Notes on biaxial strain in its plane and the target work function of TaPtS4 (single layer)

The work function of TaPtS4 (single layer) should come to 5.34 eV (tolerance 0.01 eV). The biaxial strain in its plane is varied, and each setting is calculated with PBE in the unnamed plane-wave code. We can set up runs at 0, +1.5, +3 and +4.5 % and at no other setting.

First run at +1.5 %: 5.26 eV. With the value below target, the next run goes to 0 % to see the trend. It gives 5.16 eV. Straight-line estimate: +2.7 %. The run at +3 %, nearest to it, yields 5.34 eV. This meets the target of 5.34 eV. Search ends.

The table gives every run from this search, in order of execution.

\begin{tabular}{lr}
\hline
strain (\%) & work function (eV) \\
\hline
1.5 & 5.26 \\
0 & 5.16 \\
3 & 5.34 \\
\hline
\end{tabular}